Target: a lattice parameter c of 14.037 Å within 0.010 Å for Si2Ge3Sn3 (P3m1). Variable: pressure. Calculations: GFN1-xTB, tblite 0.8.0. Restriction: the setting is limited to 0, 1.5, 3 and 6 GPa.

Run 1 (1.5 GPa): 13.971 Å.

The value so far is too low. Since pressure usually shortens the lattice parameters, the next setting is 0 GPa, on the side this indicates. It gives 14.036 Å.

This is close enough to the target, and the search ends here after two runs.